### Finding a target minimum direct gap among crystals that contain scandium

Which of 8 crystals that contain scandium has a minimum direct gap of 2.0 eV, within 0.1 eV? We calculate the minimum direct gap for one candidate at a time, with HSEsol in the unnamed plane-wave code. The atomic positions and cells had been relaxed with rVV10 before these runs. Each candidate's mean atomic mass is known in advance. It is listed below.

```
candidate          mean atomic mass (u)
Sc4Te5Se (Cm)                     89.68
ScInGeS4 (R3m)                    51.52
Sc2Ge2O5 (P-3m1)                  35.02
ScGe2SbTe5 (P3m1)                105.55
ScGeSbS4 (R3m)                    52.51
Sc2CCl2 (P-3m1)                   34.56
ScCl3 (R-3)                       37.83
Sc2Ge2Te5 (P-3m1)                 97.02
```

Earlier results hold a useful hint for crystals that contain scandium. Those with a higher mean atomic mass tend to have a smaller minimum direct gap. So the mean atomic mass guides the search.

1. First we calculate Sc2Ge2Te5. Its minimum direct gap is 1.1 eV.
2. This lies below the target. So we move to a lower mean atomic mass. Sc4Te5Se has 89.68 u and gives 1.0 eV.
3. The result for Sc4Te5Se moved away from the target, against the rule of thumb. So the mean atomic mass is not all that counts. We continue the search. Because the result is too low, we move to a lower mean atomic mass and choose ScGeSbS4 (52.51 u). Its result is 0.7 eV.
4. This goes against our guide. The result for ScGeSbS4 is further from the target. Clearly the mean atomic mass does not decide everything. The search goes on. To bring the value up toward the target, we try a lower mean atomic mass. Sc2CCl2, at 34.56 u, gives 2.0 eV.

This crystal meets the target of 2.0 eV. The search ends after four runs.